## Progress on a search of crystals that contain cobalt by mean nearest-neighbour distance

We are looking for a crystal among 10 crystals that contain cobalt whose mean nearest-neighbour distance is 2.048 Å, to within 0.020 Å. Each candidate is calculated with PBEsol in SIESTA, one after the other. To guide the choice, the table gives the mean atomic mass of every candidate, which we already have.

```json
[
  {"candidate": "CoHSe2", "structure": "Cmcm", "mean atomic mass (u)": 54},
  {"candidate": "CoSe2", "structure": "Pnnm", "mean atomic mass (u)": 72},
  {"candidate": "CoNi3Si4", "structure": "Pm", "mean atomic mass (u)": 43},
  {"candidate": "TaAl2CoNi2", "structure": "Amm2", "mean atomic mass (u)": 69},
  {"candidate": "Al5CoNi4", "structure": "P4/mmm", "mean atomic mass (u)": 43},
  {"candidate": "Co2Cu3O5", "structure": "R-3m", "mean atomic mass (u)": 39},
  {"candidate": "CoTe", "structure": "NiAs type", "mean atomic mass (u)": 93},
  {"candidate": "BaCo2Bi2O", "structure": "P4/mmm", "mean atomic mass (u)": 115},
  {"candidate": "MnCoSn4", "structure": "I422", "mean atomic mass (u)": 98},
  {"candidate": "CoNiPt2Si2", "structure": "R3m", "mean atomic mass (u)": 94}
]
```

We let earlier results guide the search. For crystals that contain cobalt, those with a higher mean atomic mass have mostly shown a larger mean nearest-neighbour distance.

For the first candidate, MnCoSn4, the result is 2.733 Å.

That is too high, so the next candidate should have a lower mean atomic mass. We chose Co2Cu3O5, whose mean atomic mass is 39 u, and it gives 2.059 Å.

This is within the tolerance, so this crystal is the one sought.